Target: a mean nearest-neighbour distance of 2.767 Å for GeSb2Se4 (I-4m2), within 0.001 Å. The setting varied is pressure, and each run uses PBEsol in VASP. The choice of setting is confined to 0, 0.5, 1 and 1.5 GPa.

The first run, at 0 GPa, gives 2.792 Å. Because pressure usually brings the atoms closer together, a value that is too high points towards 0.5 GPa. That setting yields 2.783 Å.

A linear estimate from the last two runs puts the target near 1.39 GPa. The closest setting available, 1.5 GPa, gives 2.767 Å. This is within the tolerance, so the search ends.